Finding the biaxial strain in the (0001) plane at which Si3N4 (P31c) reaches a target volume per atom

Using PBE in VASP, we searched for the biaxial strain in the (0001) plane at which the volume per atom of Si3N4 (P31c) equalled 10.743 Å³ within 0.020 Å³. Runs could be carried out only at -1, -0.5, 0, +0.5 and +1 %, so the search was restricted to these settings.

We began at -1 % and obtained 10.523 Å³. At this stage the value was too low. It is known that stretching a crystal usually gives it more volume. The search therefore continued with 0 %, and the result was 10.676 Å³. Treating the last two results as lying on a straight line gave an estimate of about +0.44 %, so the next run was made at +0.5 %, yielding 10.754 Å³. With the result inside the tolerance around the target of 10.743 Å³, the search finished after three runs.